To locate the pressure that brings the lattice parameter a of WMoSe6 (Pmma) to 9.31 Å (tolerance 0.01 Å), we carried out a series of MACE-MPA-0+D3(BJ) calculations with MACE 0.3.16. Calculations are available only at the following settings: 0, 0.5, 1 and 2 GPa.

At 0 GPa, the calculation gives 9.38 Å. Because pressure usually shortens the lattice parameters, a value that is too high indicates on which side the target lies. The next run was therefore made at 1 GPa and yielded 9.31 Å. This agrees with the target of 9.31 Å within the tolerance, and the search ends after two runs.